**Progress on matching a set minimum optical phonon frequency among crystals of space group P31m**

Which of 9 crystals of space group P31m has a minimum optical phonon frequency of 169.3 cm⁻¹, within 6.0 cm⁻¹? To answer this, we calculated the minimum optical phonon frequency of the candidates one at a time, with PBEsol in the unnamed plane-wave code. The following table lists the candidates together with their mean atomic mass, known in advance.

| candidate | mean atomic mass (u) |
|---|---|
| Al5InN6 | 27.8 |
| Si3Ge6SnPb2 | 87.8 |
| In6AsN5 | 69.5 |
| Al5InSb6 | 81.7 |
| Si6GeC5 | 25.1 |
| ScIn5N6 | 58.6 |
| Sc3Al3Ga5BN12 | 31.0 |
| Ti5NbC3 | 40.9 |
| Hg6Te3SeS2 | 144.1 |

Since earlier work on crystals of space group P31m found that a higher mean atomic mass usually accompanies a lower minimum optical phonon frequency, the candidates were chosen with this in mind. We began with ScIn5N6 and obtained a minimum optical phonon frequency of 89.3 cm⁻¹. Since the value lay below the target, the next candidate was Si6GeC5, which has a lower mean atomic mass of 25.1 u, and its calculation returned 176.6 cm⁻¹. From a linear estimate based on the last two results we expected the target near a mean atomic mass of 27.9 u, so we took Al5InN6, the closest remaining candidate at 27.8 u, and obtained 168.2 cm⁻¹. With this result the sought crystal had been found, and no further candidates were examined.